Goal: a shear modulus of 49.04 GPa, within 1.00 GPa, among 13 crystals of three elements. Method: CHGNet 0.3.0 in the chgnet package, applied to one candidate after another. For each candidate, earlier calculations provide the volume per atom. These values are collected below.

```
candidate,structure,volume per atom (Å³)
CdCoO2,P4/mmm,11.836
NdRh3B,Pm-3m,15.510
TiCuO2,R-3m,11.588
ZnCd5O6,P31m,16.179
CsSnF3,cubic perovskite,21.643
MgBe2As2,P-3m1,16.206
KSbO3,R-3,16.083
TaW2O8,Cmmm,12.176
MgVO3,cubic perovskite,10.967
VSn3O8,Immm,12.005
TaSbO4,Cmmm,13.892
Mn3Co2O5,R-3m,10.719
BiAsO4,Cmcm,16.233
```

The trend holds within crystals of three elements. Earlier results link a larger volume per atom to a lower shear modulus in most cases. So the volume per atom guides the choice. We calculate BiAsO4 first. Its shear modulus is 19.09 GPa. Too low. The next choice is VSn3O8, whose volume per atom is smaller, at 12.005 Å³. Its result is 48.76 GPa. This crystal is the one sought. The search took two runs.